The question here is which of 12 crystals of space group P6/mmm reaches a bulk modulus of 180.4 GPa, within 4.0 GPa. Candidates are calculated one after the other with MACE-MPA-0, using MACE. Listed below is the volume per atom for each candidate, known from calculations carried out earlier.

```json
[
  {"candidate": "Y3ScB8", "volume per atom (Å³)": 11.5},
  {"candidate": "KNi2Hg9", "volume per atom (Å³)": 25.2},
  {"candidate": "CoNiSn2", "volume per atom (Å³)": 17.1},
  {"candidate": "In2Ni3Sb", "volume per atom (Å³)": 17.5},
  {"candidate": "GaRh3Ge2", "volume per atom (Å³)": 16.8},
  {"candidate": "In2Ni3Ag", "volume per atom (Å³)": 17.3},
  {"candidate": "GaIr3Ge2", "volume per atom (Å³)": 17.1},
  {"candidate": "GaCo3Ge2", "volume per atom (Å³)": 13.9},
  {"candidate": "LuAl5", "volume per atom (Å³)": 18.9},
  {"candidate": "BaSrPt10", "volume per atom (Å³)": 19.6},
  {"candidate": "TaMn2B6", "volume per atom (Å³)": 8.1},
  {"candidate": "MgCo6Sn6", "volume per atom (Å³)": 16.2}
]
```

Within crystals of space group P6/mmm, previous results show an opposite trend between the two properties: as the volume per atom increases, the bulk modulus mostly decreases. The next candidate is chosen with this in mind. First, In2Ni3Ag is calculated. Its bulk modulus is 93.8 GPa. To bring the result up, the search picks a crystal with a smaller volume per atom: TaMn2B6 (8.1 Å³). It gives 240.5 GPa. By a linear estimate from the last two results, the target corresponds to a volume per atom near 11.9 Å³. The closest remaining candidate is Y3ScB8 (11.5 Å³), which yields 167.2 GPa. The closest result in this search was 167.2 GPa, for Y3ScB8. According to the results and the rule used to choose candidates, the wanted crystal would need a volume per atom between 8.1 Å³ and 11.5 Å³. Among the candidates not yet tried, none lies in that range, so the search closes without a match.